# Using biaxial strain in the (001) plane to adjust the density of In2SbAs (P-4m2)

The question is this. At which biaxial strain in the (001) plane does the density of In2SbAs (P-4m2) reach 5.546 g/cm³, within 0.006 g/cm³? We answer it with calculations using PBEsol in VASP. Runs can only be made at 0, +1, +2 and +3 %.

We start at 0 %. The result is 5.636 g/cm³. Here the result is too high. Since stretching a crystal usually lowers its density, we can tell where to look rather than guess. The next run uses +1 %, and it yields 5.595 g/cm³.

Drawing a straight line through the last two results, we expect the target near +2.2 %. We run at +2 %, the closest setting available, and obtain 5.549 g/cm³. We are now within the tolerance, and the search is complete.